One candidate at a time, PBE calculations in VASP 6.6.1 are used to find which of 13 crystals that contain magnesium reaches a formation energy of -1.8401 eV/atom, to within 0.1000 eV/atom.

For reference, the mean nearest-neighbour distance of each candidate, known from previous calculations, is tabulated here.

| candidate | mean nearest-neighbour distance (Å) |
|---|---|
| MgSnAs2 (I-42d) | 2.6452 |
| Mg2ZnCdSn4O12 (Pm) | 2.0672 |
| MgF2 (rutile) | 2.0097 |
| MgMnGe2N4 (Cm) | 1.8955 |
| MgAg2Pb (P6_3/mmc) | 2.8582 |
| Mg2Ni3N (R-3m) | 2.3365 |
| Mg2HfSiO6 (R3) | 1.8954 |
| MgSiSb2 (I-42d) | 2.6718 |
| MgZn (R-3m) | 2.8856 |
| MgCdSeS (P3m1) | 2.5533 |
| Mg2SnO4 (Imma) | 2.0395 |
| Mg2ZnCdO4 (Imm2) | 2.1156 |
| YMg2B6 (Cmmm) | 2.0425 |

In earlier results for crystals that contain magnesium, the formation energy is mostly higher where the mean nearest-neighbour distance is larger. This was taken as a guide for the search among crystals that contain magnesium.

First run, MgSnAs2: formation energy -0.3133 eV/atom. The value exceeds the target. A smaller mean nearest-neighbour distance is chosen, that of Mg2ZnCdO4 (2.1156 Å), giving -1.8633 eV/atom. The crystal sought is therefore this one. No further candidates were examined.